We look for the biaxial strain in the (0001) plane at which Ga5As2P3 (R3m) has a band gap of 0.678 eV. A result within 0.005 eV of this counts as a match. All runs use LDA in Quantum ESPRESSO. The atomic positions and cell shapes come from an earlier relaxation with PBE. Before we look for an answer, keep in mind that calculations can only be run at a fixed set of settings, namely -2.25, -1.5, -0.75 and 0 %.

Our first calculation is at -0.75 %, and the result is 0.639 eV.

We are too low so far. A single run does not show which way to go, so a second run at 0 % is needed. It gives 0.589 eV.

If we draw a straight line through the last two results, it meets the target at roughly -1.33 %. We take the closest available setting, -1.5 %, and get 0.677 eV.

Because this is within the tolerance, the search is finished after three runs.